On finding a specified minimum direct gap among crystals that contain zinc

This section searches 16 crystals that contain zinc for a minimum direct gap of 4.132 eV within 0.200 eV, calculating one candidate at a time with PBE0 in VASP. Structural relaxation preceded the calculations and was carried out with PBEsol.

Known values of the mean atomic mass for the candidates are as follows.

```
candidate          mean atomic mass (u)
ZnCdHg2S4 (Amm2)                  88.40
ZnHgO2 (P3m1)                     74.49
ZnAl4CdO8 (F-43m)                 29.55
Zn4Te2SeS (Amm2)                  78.47
Sc4ZnCdO8 (F-43m)                 34.69
MgZnCd2S4 (P3m1)                  55.34
HgZnTe2 (P6_3mc)                 130.29
CaMgZnO3 (P3m1)                   29.63
Zn4TeSe2S (P3m1)                  72.39
ZnS (P6_3mc)                      48.72
MgZnCd2Te4 (Cm)                  103.11
MgZnCd2O4 (P3m1)                  47.31
CdZnS2 (P-4m2)                    60.48
MgZnCd2Se4 (P3m1)                 78.80
MgZnCd2Te4 (P3m1)                103.11
MgZnGeO3 (P3m1)                   35.05
```

Earlier results for crystals that contain zinc show that those with a higher mean atomic mass mostly have a smaller minimum direct gap. This guides the choice of the next candidate.

For ZnAl4CdO8, the first candidate, the calculation gives 5.742 eV. Since the value is too high, the search moves to a higher mean atomic mass and takes CdZnS2 (60.48 u), which yields 3.337 eV. By a linear estimate, the target corresponds to a mean atomic mass of about 50.26 u. The candidate nearest to this, ZnS at 48.72 u, yields 4.231 eV. This is the crystal that was looked for, and the search stops here.